Here we look for a crystal with a c-axis phonon-limited resistivity at 300 K of 52.35 μΩ cm, within 2.00 μΩ cm, among 13 crystals that contain hafnium. One candidate at a time is calculated with r2SCAN using the unnamed code.

The table below collects the Fermi velocity for all candidates, known from earlier calculations.

| candidate | structure | mean Fermi velocity (×10⁵ m/s) |
|---|---|---|
| ZrHfN2 | R-3m | 8.560 |
| Hf2AlC | R-3m | 6.052 |
| ZrHfC2 | P-6m2 | 6.272 |
| Hf2C | R-3m | 3.881 |
| HfTaC2 | R-3m | 7.890 |
| ZrHfCN | P4/mmm | 9.035 |
| HfNbN | P3m1 | 4.053 |
| Hf2GaC | R-3m | 6.695 |
| Hf2N | CdI2 type | 3.380 |
| Hf2InC | R-3m | 6.791 |
| HfTiC | R3m | 3.247 |
| ZrHfSiGe | P4/mmm | 4.530 |
| HfH2 | I4/mmm | 5.142 |

Earlier results for crystals that contain hafnium show that those with a higher Fermi velocity mostly have a lower c-axis phonon-limited resistivity at 300 K. We can use this to guide the choice.

1. Starting with ZrHfN2, the calculation yields 21.73 μΩ cm.
2. Because the result is too low, we choose HfH2, whose Fermi velocity of 5.142 ×10⁵ m/s is lower. Its result is 13.31 μΩ cm.
3. This time the rule of thumb did not hold: HfH2 took us further from the target. Clearly the Fermi velocity is not the only factor, so we go on. Because the result is too low, we choose Hf2N, whose Fermi velocity of 3.380 ×10⁵ m/s is lower. Its result is 38.24 μΩ cm.
4. That falls short, so the next candidate is HfTiC, with a lower Fermi velocity of 3.247 ×10⁵ m/s. Its result is 52.62 μΩ cm.

This is the crystal we were looking for, so the search is finished.